This section describes a search for the biaxial strain in the (001) plane that brings the minimum direct gap of BaSnO3 (cubic perovskite) to 2.28 eV, within 0.01 eV. All runs use HSE06@PBE in GPAW. The atomic positions and cell parameters were fixed at the result of a preceding relaxation with PBE. The set of admissible settings is restricted to -0.5, 0, +0.5 and +1 %.

At 0 %, the starting point, the calculation returns 2.46 eV.
Being above the target, this result calls for a second run to show the direction of change. At +1 %, the value is 2.28 eV.
This value agrees with the target of 2.28 eV within the tolerance, so no further run is required.